For SiSn3O8 (C2/m), we look for the biaxial strain in the (001) plane that brings the density to 6.42 g/cm³, allowing a tolerance of 0.01 g/cm³. Each run is a calculation with rigid-ion Morse in LAMMPS. The calculations are limited to a fixed set of settings, namely -1, -0.5, 0, +0.5 and +1 %, and no values in between are available.

Starting at +1 %, we find 6.39 g/cm³. The value so far is too low. Since stretching a crystal usually lowers its density, the next setting should lie on the side this indicates, and so we take +0.5 %, which gives 6.42 g/cm³. With this the target of 6.42 g/cm³ is reached within the tolerance, and the search ends after two runs.